Finding the biaxial strain in the (0001) plane that sets the maximum zone-centre phonon frequency without LO shift of Ga4TeSeS2 (P3m1)

We ask at which biaxial strain in the (0001) plane the maximum zone-centre phonon frequency without LO shift of Ga4TeSeS2 (P3m1) reaches 326.25 cm⁻¹, within 1.00 cm⁻¹. PBE+D3(BJ) calculations in VASP answer this. Calculations are available only at -1.6, -0.8, 0, +0.8 and +1.6 %.

The first run, at 0 %, gives 321.02 cm⁻¹. This is too low. One run does not show which way to go. A second run at −1.6 % gives 331.84 cm⁻¹. The last two runs suggest, by a straight line, about −0.77 %. The closest setting we can use is −0.8 %. It yields 326.46 cm⁻¹. It matches the target of 326.25 cm⁻¹ within the tolerance. No further runs are needed.